We want a crystal with a Young's modulus of 77.27 GPa, give or take 3.00 GPa, from a set of 11 crystals of space group R3m. Each candidate gets its own SevenNet-0+D3(BJ) calculation in SevenNet.

For reference, the table below gives the volume per atom of the candidates, taken from earlier calculations.

```
candidate    volume per atom (Å³)
Ga4TeSeS2                   24.03
AlInCdO4                    12.49
ScSbTeSe2                   26.47
MnCdSe2                     26.76
SbAsTe2S                    26.77
InSb3Te4Se2                 29.23
HfSi6C7                     10.96
GaInSe2                     27.27
BiSbTeSe2                   28.90
AlGa4As4P                   22.28
InSbTeSe2                   27.30
```

The choice is guided by earlier results for crystals of space group R3m. There, crystals with a larger volume per atom mostly had a lower Young's modulus.

First up is ScSbTeSe2, with a Young's modulus of 46.60 GPa. Since the result is too low, we turn to AlGa4As4P, which has a smaller volume per atom (22.28 Å³). It gives 75.45 GPa. That fits the target of 77.27 GPa. The crystal is found after two runs.